## Searching among crystals that contain cadmium for a given band gap

This section searches 9 crystals that contain cadmium for a crystal with a band gap of 1.19 eV, to within 0.03 eV. Each candidate in turn is calculated in FLEUR with LDA. Geometries were taken from an earlier relaxation with r2SCAN.

Already available for all candidates is the mean atomic mass, listed in the following table.

```
candidate,structure,mean atomic mass (u)
YCd2PC,P4mm,71.34
Cd2TeSe,P-4m2,107.85
HfCdN2,I4_1/amd,79.73
Zn2CdS3,P3m1,56.56
CdS,zinc blende,72.23
CdHgAs4,F222,102.11
Cd2TeSe,P4/mmm,107.85
Zn2CdHgSe2S2,P3m1,83.23
Cd2Sn2TeSe3,P4/mmm,103.34
```

Earlier results for crystals that contain cadmium show that those with a higher mean atomic mass mostly have a smaller band gap. This trend guides the choice of candidates. The search starts with CdS. Its band gap is 0.81 eV. Being too low, the value points to a lower mean atomic mass. Accordingly, Zn2CdS3 (56.56 u) is calculated next, giving 1.20 eV. With this result inside the tolerance, the search among the crystals stops here.